This entry seeks the biaxial strain in the (010) plane at which Sn2SeS (Pmn2_1) has a density of 5.59 g/cm³. A deviation of 0.02 g/cm³ is accepted. The runs use rev-vdW-DF2 in Quantum ESPRESSO 7.5. Only the settings -2, -1, 0, +1 and +2 % are available for runs.

At +2 % the result is 5.38 g/cm³. The result up to now is too low. The relevant fact is that stretching a crystal usually lowers its density. This points toward 0 %. At 0 % the value is 5.53 g/cm³.

Drawing a straight line through the last two results gives about −0.8 %. The closest setting available is −1 %. It yields 5.62 g/cm³. Between −1 % and 0 % there is no further setting. Their results enclose the target of 5.59 g/cm³. Each misses the tolerance. The best available result is 5.62 g/cm³, from −1 %. Interpolating linearly gives about −0.7 % for the target.